Which of 10 films that contain silicon has a density of states near the Fermi level of 0.97 states/eV per atom, within 0.03 states/eV per atom? Density of states near the Fermi level is calculated for one candidate at a time with PBEsol in GPAW.

Earlier calculations give the following mean nearest-neighbour distance for each candidate.

```
candidate,crystal structure,film,mean nearest-neighbour distance (Å)
TaWSi3Ge(010),Amm2,6.9 Å,2.57
YMnSi(100),P4/nmm,7.7 Å,2.48
Si3GeC2(100),I-4m2,8.1 Å,1.96
TiSi(010),Cmmm,16.5 Å,2.62
Si2GeC(11-20),P3m1,8.7 Å,2.00
HfTiSi2(010),Pmc2_1,5.1 Å,2.50
MoSiGe(100),I4mm,6.5 Å,2.56
TiSi2(001),–,"7 Å, Si at the surface",2.46
Si3Ge2C(11-20),P3m1,5.5 Å,2.16
TiIrSi2(010),Pmc2_1,4.6 Å,2.42
```

Earlier results for films that contain silicon show that those with a larger mean nearest-neighbour distance mostly have a higher density of states near the Fermi level. This guides the choice of candidates.

The first candidate is HfTiSi2(010). Its density of states near the Fermi level is 1.06 states/eV per atom. Above target. A candidate with a smaller mean nearest-neighbour distance is taken: TiIrSi2(010), mean nearest-neighbour distance = 2.42 Å, giving 0.74 states/eV per atom. Fitting a straight line to the last two points gives a mean nearest-neighbour distance of about 2.48 Å. YMnSi(100), at 2.48 Å, is the nearest match left. It yields 0.96 states/eV per atom. This crystal is the one that was looked for.